Which of 14 crystals of space group R3m has a density of 5.127 g/cm³, within 0.200 g/cm³? The density is calculated with r2SCAN+D4 in the unnamed plane-wave code, one candidate at a time.

Known mean atomic mass for all candidates:

```
candidate  mean atomic mass (u)
CsClO3                     43.3
Ga2In5Sb7                 111.8
ZnO                        40.7
GaAlAs2                    61.6
InBAs2                     68.9
AgBiSbI                   141.4
Al2AsP                     40.0
MgTe                       76.0
AgBiAsI                   129.7
Bi2Te3                    160.2
Ga7As6P                    69.2
Bi5Sb3                    176.3
In2SeS                     85.2
BiSbSe3                   113.5
```

Within crystals of space group R3m, earlier results suggest that a higher mean atomic mass mostly means a higher density. Candidates picked with that in mind. Began with Ga2In5Sb7 and got 5.624 g/cm³. Result above target. Next candidate In2SeS, whose mean atomic mass of 85.2 u is lower. It gives 5.013 g/cm³. Match found: this is the crystal that was looked for. Search closed.